The task was to find the biaxial strain in the (001) plane that brought the volume per atom of Ti3IrSi4 (Pm) to 14.72 Å³, within 0.02 Å³. Calculations were done with PET-OMat-S in UPET 0.3.1. The search was limited to the settings for which runs were possible, namely -1.6, -0.8, 0, +0.8 and +1.6 %.

We started at 0 %, which gave 14.53 Å³. The value was too low. Since stretching a crystal usually gives it more volume, the next run used +0.8 %, which gave 14.62 Å³. Following a straight line through the previous two runs to about +1.69 %, we ran at the nearest setting, +1.6 %, and obtained 14.72 Å³. This was within the tolerance, and the search ended after three runs.